# Finding the share of S replaced by Te that sets the lattice parameter a of Mg2HgSeS2 (P3m1)

Here the share of S replaced by Te is varied until the lattice parameter a of Mg2HgSeS2 (P3m1) lies within 0.020 Å of 4.590 Å. Every run uses MACE-MPA-0 and the program MACE. Runs are available at 0, 12.5, 50, 87.5 and 100 % only, so the answer must be sought among these settings.

A first calculation at 0 % yields 4.166 Å. With the first run made at a limit of the range and its value too low, settings on only one side are left for consideration. 12.5 % is selected next. The result is 4.223 Å. From a linear estimate, about 93 % should hit the target. The closest available setting is 87.5 %, and its result is 4.541 Å. A linear estimate from the last two runs puts the target at roughly 99 %. The nearest setting we can use is 100 %, and there the result is 4.587 Å. This meets the target of 4.590 Å within the tolerance, and the search ends after four runs.